Determination of the pressure at which RbKBrF (Pmmm) attains a specified mean nearest-neighbour distance

Calculations with PET-OMAD-S, carried out in UPET 0.3.1, were used to determine the pressure at which the mean nearest-neighbour distance of RbKBrF (Pmmm) equals 3.09 Å within 0.01 Å. Results exist for the settings 0, 1, 2 and 3 GPa only. Intermediate settings were not computed.

The run at 0 GPa, the first of the series, gives 3.11 Å. As pressure usually brings the atoms closer together, and the value obtained so far was too high, the search continued with 1 GPa. The result was 3.08 Å. The search therefore ends, having required two runs in total. An interpolation between the runs places the exact value of 3.09 Å near 0.67 GPa.